The search covers 13 crystals that contain carbon and seeks a density of 2.8 g/cm³, within 0.5 g/cm³, using LDA in VASP 6.6.1 for one candidate after another. For every candidate, the mean atomic mass is already known and appears in the table.

| candidate | structure | mean atomic mass (u) |
|---|---|---|
| La3SnC | Pm-3m | 109 |
| SrC2 | C2/c | 37 |
| MgC2 | P4_2/mnm | 16 |
| Y2CF2 | P-3m1 | 46 |
| Y2C | R-3m | 63 |
| SrC2 | I4/mmm | 37 |
| GeCN2 | R-3m | 28 |
| Mo2C | CdI2 type | 68 |
| WC | WC type | 98 |
| MgNi3C | Pm-3m | 42 |
| Mo2C | Pbcn | 68 |
| WC | rock salt | 98 |
| Re2C | P6_3/mmc | 128 |

The search relies on a trend from earlier results for crystals that contain carbon: where the mean atomic mass is higher, the density is mostly higher as well.

1. The search starts with Y2CF2, whose density comes out at 5.4 g/cm³.
2. That is too high, so the next candidate has a lower mean atomic mass: GeCN2, with a mean atomic mass of 28 u. It gives 3.8 g/cm³.
3. A straight line through the last two results puts the target at a mean atomic mass of about 17 u. Among the remaining candidates, MgC2 comes nearest (16 u) and gives 2.2 g/cm³.

The search ends without a match. The results so far and the rule that guides the search place the wanted crystal at a mean atomic mass between 16 u and 28 u, but no untried candidate falls in that range. The closest result belongs to MgC2, at 2.2 g/cm³.